## Setting the volume per atom of GaB2PN2 (P3m1) by varying the pressure

The task is to find the pressure that brings the volume per atom of GaB2PN2 (P3m1) to 9.2 Å³, within 0.1 Å³. Each run is a calculation with PET-OMat-S in UPET 0.3.1. Runs are possible at 0, 5, 10 and 15 GPa, and at no other setting.

At 10 GPa, the starting point, the value is 9.4 Å³. The current value is too high. We recall that pressure lowers the volume per atom. This points to 15 GPa as the next setting, and the calculation gives 9.2 Å³. The result is close enough to 9.2 Å³. The search is complete after two runs.